Among 14 crystals that contain arsenic, we seek one with a transverse speed of sound of 2.38 km/s within 0.08 km/s. The transverse speed of sound is calculated for one candidate at a time with PBE in VASP. Previously calculated values of the mean nearest-neighbour distance are available for all candidates and are reported in the table that follows.

| candidate | mean nearest-neighbour distance (Å) |
|---|---|
| Al5AsP4 (R3m) | 2.39 |
| AlB3As4 (P-43m) | 2.18 |
| Al2AsP (P-4m2) | 2.42 |
| Al2SbAs (Pmm2) | 2.55 |
| Li4ZnCd3As4 (P-43m) | 2.67 |
| In2BAs3 (P3m1) | 2.39 |
| Si3As4 (P-43m) | 2.43 |
| Al2In2AsP3 (Cmm2) | 2.46 |
| Al2In2SbAs2P (Pmm2) | 2.53 |
| Al2BAs3 (P3m1) | 2.29 |
| Al3BAs4 (P-43m) | 2.28 |
| PbAs2O6 (P-31m) | 1.95 |
| RuAs2 (Pnnm) | 2.46 |
| Cs3KAg2As2 (Pm) | 3.13 |

The choice of the next candidate is informed by earlier results for crystals that contain arsenic, in which the transverse speed of sound tends to be lower where the mean nearest-neighbour distance is larger.

Calculation of the transverse speed of sound of Al5AsP4, the first candidate, gives 4.19 km/s. The value lies above the target. The next candidate, Li4ZnCd3As4, has a larger mean nearest-neighbour distance of 2.67 Å and gives 2.42 km/s. This identifies the crystal sought, and no further candidates need to be examined.